# Finding the biaxial strain in the (0001) plane that gives WGe3Pb3O12 (R3) a chosen density

The density of WGe3Pb3O12 (R3) is to be brought to 6.015 g/cm³, within 0.020 g/cm³, by a suitable choice of biaxial strain in the (0001) plane. The calculations use PET-OMat-S in UPET 0.3.1. For this question the available settings are -2, -1, 0, +1 and +2 %. No other values can be computed.

A first run is made at +2 %. It gives 5.703 g/cm³.

Here the value is too low, and stretching a crystal usually lowers its density. This points to 0 % as the next setting, which yields 5.863 g/cm³.

A straight line through the last two runs reaches the target at about −1.9 %. The nearest available setting is −2 %, which gives 6.026 g/cm³.

This meets the target of 6.015 g/cm³ within the tolerance, and no further runs are needed.